# Screening of crystals that contain strontium for a target formation energy

Target: a formation energy of -2.384 eV/atom within 0.100 eV/atom, among 15 crystals that contain strontium. Each candidate was calculated individually with PBE using CP2K 2026.2. Earlier calculations give the following values of the mean nearest-neighbour distance for the candidates.

```
candidate      structure  mean nearest-neighbour distance (Å)
SrZrHfSnO6           R3m                                2.137
Sr2TiIrO6         P4/mbm                                2.100
SrTi2SnO6         P4/mmm                                2.137
SrRu2PbO6           Imm2                                2.121
Sr2ZnS3             Pnma                                2.581
SrLi3ScTe4         P-43m                                2.874
SrSnS3               R3m                                2.796
SrTe           rock salt                                3.369
CsSrNbWO6          F-43m                                2.182
SrHf2PbO6           Pmm2                                2.173
SrCuSb      half-Heusler                                2.965
BaSrTi2O6           Imm2                                2.061
Sr2HgP2             Ibam                                2.875
Sr2BiAsO6           I4/m                                2.091
SrCaCd2          Heusler                                3.463
```

Among crystals that contain strontium, a larger mean nearest-neighbour distance has mostly gone with a higher formation energy in earlier results, and the selection was made accordingly.

The search starts with SrLi3ScTe4, which gives -1.019 eV/atom. The result is too high. The next candidate, CsSrNbWO6, has a smaller mean nearest-neighbour distance (2.182 Å) and gives -2.357 eV/atom. This crystal meets the criterion, and the search stops here.